GeO2 (P4_2/mnm): strain along [001] under uniaxial stress needed for a given volume per atom

GeO2 (P4_2/mnm), volume per atom. Want 9.620 Å³, within 0.004 Å³. Will scan strain along [001] under uniaxial stress. PET-OMat-S+D3(BJ) calculations in UPET. The available settings are -1, 0, +1 and +2 %. Nothing in between can be run.

At 0 % the value is 9.593 Å³. Value too low at this point. Stretching a crystal usually gives it more volume, so we try +1 % next. The run gives 9.622 Å³. This is within the tolerance of the target. The search ends. Interpolated: 9.620 Å³ exactly at about +0.93 %.